### Matching a required band gap among crystals that contain germanium

Which of 13 crystals that contain germanium reaches a band gap of 3.2 eV, within 0.2 eV? Candidates are calculated one after another with r2SCANh in VASP. Crystal structures were relaxed beforehand with PBE.

Candidates and their mean atomic mass, known beforehand:

```
candidate,mean atomic mass (u)
Si2Ge2Sn (R3m),64.0
MgTi2GeO6 (R3),28.9
Si3GeO8 (P3),23.7
GeSnO3 (Amm2),47.9
Ti2CdGeO6 (R3),37.7
Si3Ge (P-3m1),39.2
ZnGeO3 (Ibam),37.2
Si2GeO6 (C222),25.0
ZrGeO4 (P-4m2),38.0
GeSe4C (Cc),66.8
SiGeO4 (Cmmm),27.5
Si14GeSn (Amm2),36.5
Ti2ZnGeO6 (R3),33.0
```

Earlier results for crystals that contain germanium show that those with a higher mean atomic mass mostly have a smaller band gap. This guides the choice of the next candidate.

Candidate one, Si3GeO8, yields 6.0 eV. To bring the value down, Si3Ge (mean atomic mass 39.2 u, so higher) is tried: 1.1 eV. From a straight line through the last two points, the target lies at a mean atomic mass of roughly 32.6 u. Ti2ZnGeO6, with 33.0 u, comes closest and gives 2.4 eV. A straight line through the last two results puts the target at a mean atomic mass of about 29.2 u. Closest among those left is MgTi2GeO6 (28.9 u), which gives 2.6 eV. The value is too low. Si2GeO6, whose mean atomic mass is lower at 25.0 u, gives 5.9 eV. A straight-line estimate gives a mean atomic mass of about 28.2 u. Of the remaining candidates, SiGeO4 at 27.5 u is nearest. Result: 4.4 eV. Search closed without a match after six runs. The results so far and the search rule indicate that the wanted crystal should have a mean atomic mass between 27.5 u and 28.9 u. None of the untried candidates falls in that interval. Closest result: MgTi2GeO6, at 2.6 eV.